The goal is a mean nearest-neighbour distance of 1.941 Å, within 0.001 Å, for AlInO3 (P6_3/mmc), and the setting we vary is the pressure. All runs use PBE+D3 in SIESTA. Runs are only possible at the following settings: 0, 1.5, 3 and 4.5 GPa.

The first run, at 0 GPa, gives 1.957 Å. Our current value is too high. Physics points the way here: pressure usually brings the atoms closer together. Following that, we moved to 3 GPa and obtained 1.946 Å. A straight line through the last two runs reaches the target at about 4.4 GPa. The nearest available setting is 4.5 GPa, and it gives 1.941 Å. With that, the result sits within the tolerance of the target, and the search closes after three runs.